To identify a crystal with an elastic constant C44 of 11.48 GPa (tolerance 2.00 GPa) among 11 crystals of the CsCl type, SevenNet-0 calculations were run in SevenNet for one candidate at a time.

For each candidate, the volume per atom was already available from earlier calculations and is listed here.

| candidate | volume per atom (Å³) |
|---|---|
| AlIr | 13.8 |
| ZnAg | 16.3 |
| AlRu | 13.6 |
| HfRu | 17.1 |
| NbMo | 17.0 |
| LiMg | 20.2 |
| InRh | 17.0 |
| BaZn | 34.9 |
| NiB | 7.9 |
| LaIn | 31.0 |
| LiGd | 26.4 |

Candidates were selected using the trend found earlier for crystals of the CsCl type: a larger volume per atom mostly came with a lower elastic constant C44.

A first calculation for InRh yielded an elastic constant C44 of 57.39 GPa. The result was too high, so a crystal with a larger volume per atom was chosen next: BaZn, with a volume per atom of 34.9 Å³. It gave 9.41 GPa. From the last two results, a straight line indicated a volume per atom of about 34.1 Å³. Of the crystals not yet calculated, LaIn (31.0 Å³) was closest and gave 12.13 GPa. This value agreed with the target of 11.48 GPa within the tolerance, and the crystal was taken as the one sought.